# Dependence of the in-plane stress of PbF2 (Pnma) on biaxial strain in the (010) plane

The aim is the biaxial strain in the (010) plane that brings the in-plane stress of PbF2 (Pnma) to 0.312 GPa within 0.060 GPa. The calculations use SevenNet-0 in SevenNet 0.13.0. Calculations are available only at -1, -0.5, +0.5 and +1 %.

A first run at −0.5 % returns −0.338 GPa. It is known that more stretching needs more tensile stress. As the result was too low, the search moved to +1 % and obtained 0.597 GPa.

A straight line through the two most recent points meets the target near +0.54 %. The run at +0.5 %, the nearest possible setting, yields 0.303 GPa. The target of 0.312 GPa is thus met within the tolerance, and the search stops here.